We look for the strain along [0001] under uniaxial stress that brings the density of Ga2InN3 (R3) to 6.213 g/cm³ (tolerance 0.004 g/cm³), using PET-OMat-S in UPET. Runs are possible only at -0.8, 0, +0.8 and +1.6 %.

Starting at 0 %, the calculation returns 6.241 g/cm³.

With the value too high, the search turns to +1.6 %, because stretching a crystal usually lowers its density. The run gives 6.181 g/cm³.

A straight line through the last two runs reaches the target near +0.75 %. The nearest available setting is +0.8 %, which gives 6.211 g/cm³.

With this result inside the tolerance, the search ends. It takes three runs in all.